We sought the pressure at which the mean nearest-neighbour distance of Cu3AsSe3S (R3m) reaches 2.2812 Å, within 0.0020 Å, using HSE12s calculations in the unnamed code. Runs can be carried out only at 0, 1, 2 and 4 GPa, with no intermediate settings.

The first run, at 0 GPa, gives 2.3140 Å. It is known that pressure usually brings the atoms closer together. As the value reached so far is too high, the search moves to the side this points to, where 2 GPa gives 2.2967 Å.

From a straight line through the last two points, the target should lie at roughly 3.8 GPa. The run at 4 GPa, the nearest setting available, yields 2.2809 Å. This agrees with the target of 2.2812 Å within the tolerance, and the search therefore ends here.

A full record of these runs, arranged in the order in which they were performed, is given in the table that follows.

| pressure (GPa) | mean nearest-neighbour distance (Å) |
|---|---|
| 0 | 2.3140 |
| 2 | 2.2967 |
| 4 | 2.2809 |